# Adjusting pressure to reach a target density for SiSnPb4 (P3m1)

Calculations with PBE in VASP are used to find the pressure that gives SiSnPb4 (P3m1) a density of 7.903 g/cm³, with a tolerance of 0.040 g/cm³. Runs are available at 0, 1.5, 3 and 4.5 GPa and at no intermediate or further settings.

The run at 0 GPa is the first and gives 7.055 g/cm³. The result so far is too low. Since pressure raises the density, the next run used 1.5 GPa, which gave 7.381 g/cm³. The straight line through the two most recent results crosses the target at about 3.9 GPa. At 4.5 GPa, the nearest setting available, the result is 7.915 g/cm³. This is sufficiently close to the target of 7.903 g/cm³, so the search ends after three runs.